For GeSn (zinc blende), the pressure is varied until the change in volume per atom is within 0.300 % of -7.649 %. The runs use PBE in the unnamed code. Only the following settings can be computed: 1.5, 3, 4.5 and 6 GPa.

The first run, at 3 GPa, gives -5.631 %.

Too high so far. To find out which way to go, a second run is made at 1.5 GPa, with the result -3.059 %.

A linear estimate based on the last two runs gives roughly 4.2 GPa. The next run uses 4.5 GPa, nearest to that, and yields -7.857 %.

The value falls inside the tolerance, which ends the search.